This search goes through 14 crystals of four elements to find one with a band gap of 2.180 eV within 0.200 eV. The calculations use PBE0 in VASP 6.6.1, one crystal at a time. These calculations start from structures that had previously been relaxed with r2SCAN. To guide the choice, the table below gives the known mean atomic mass of every candidate.

| candidate | structure | mean atomic mass (u) |
|---|---|---|
| Sr2HfTiO6 | Amm2 | 50 |
| Li2GaInS4 | I-42m | 41 |
| Ba2ZrPbO6 | Fm-3m | 67 |
| Mg3Cd3Te4S2 | Pm | 82 |
| AlBAsN | R3m | 32 |
| Zr2TiGeO8 | Cm | 36 |
| ZrTiSi2O8 | P3 | 27 |
| Y2GaInO6 | R3 | 46 |
| MgHgTeSe | Pmm2 | 108 |
| ZnCu2GeTe4 | I-42m | 97 |
| Cd5PbSe4S2 | Cm | 96 |
| CdHg2Se2S | Imm2 | 117 |
| Ba2ScNbO6 | P4/mmm | 51 |
| Sr2VInO6 | Fm-3m | 44 |

The choice of candidates is guided by earlier results for crystals of four elements, in which a higher mean atomic mass mostly came with a smaller band gap.

1. The first candidate is Ba2ZrPbO6, and its band gap comes out as 4.592 eV.
2. To bring the value down, we go to a higher mean atomic mass. The candidate MgHgTeSe, at 108 u, gives 1.815 eV.
3. Following a straight line through the last two results, the target should lie near a mean atomic mass of 103 u. The closest remaining candidate, ZnCu2GeTe4 at 97 u, gives 0.988 eV.
4. Against expectation, the result for ZnCu2GeTe4 is further off. The mean atomic mass is only a rough guide, and the search proceeds. To bring the value up, we go to a lower mean atomic mass. The candidate Mg3Cd3Te4S2, at 82 u, gives 2.382 eV.
5. That is above the target, so we choose Cd5PbSe4S2, whose mean atomic mass of 96 u is higher. It gives 2.174 eV.

The search is complete after five runs, with this crystal as the result.